Setting the minimum direct gap of Al8Sb4AsP3 (R3m) by adjusting the strain along [11-20] under uniaxial stress

I ask at which strain along [11-20] under uniaxial stress the minimum direct gap of Al8Sb4AsP3 (R3m) reaches 1.07 eV, within 0.01 eV, and answer this with GLLB-SC calculations in GPAW. All structures were relaxed with PBEsol prior to the calculations reported here. Only the settings 0, +1, +2 and +3 % could be computed, so the answer has to be chosen from among them.

My first run, at 0 %, gives 1.11 eV.

I began at an extreme of the setting range and obtained a value above the target. That left settings on one side only, and I continued with +1 %, which yielded 1.07 eV.

The result agrees with 1.07 eV within the tolerance, which concluded the search. In total I made two runs.